**Searching among crystals of four elements for a wanted transverse speed of sound**

My aim was to find a crystal among 14 crystals of four elements with a transverse speed of sound of 1.21 km/s, allowing a deviation of 0.08 km/s. Each candidate was calculated separately with MACE-MPA-0 in MACE. Earlier calculations give the mean nearest-neighbour distance for every candidate. I list them below.

```
candidate    structure  mean nearest-neighbour distance (Å)
LaLuAl2O6        P-3m1                                1.951
Na2MgSi2O6         R-3                                1.787
Ba2MgTeO6        Fm-3m                                2.176
Sr2TiGeO6        Fm-3m                                2.090
Hf4Cd3SnO12       Im-3                                2.160
CaLaAlO4          I4mm                                2.061
Ca8Bi3SbO2        Amm2                                2.736
Cu6BiSbTe8        Amm2                                2.627
HfTaMoSi6           P2                                2.572
Ti2NiIrSi2      Pmn2_1                                2.456
TiCo6SiGe5        P6mm                                2.429
ScAl6GaN8         C2/m                                2.027
Ga6SbAs2P3          Pm                                2.422
Sr2GaSbO6       P4/mmm                                2.118
```

I chose the next candidate based on earlier results for crystals of four elements, where a larger mean nearest-neighbour distance usually comes with a lower transverse speed of sound. For ScAl6GaN8, the first candidate, I got a transverse speed of sound of 5.84 km/s. To bring the result down, I went to Cu6BiSbTe8, which has a larger mean nearest-neighbour distance (2.627 Å). Its result was 1.25 km/s. So this is the crystal I was searching for, and I stopped at this point.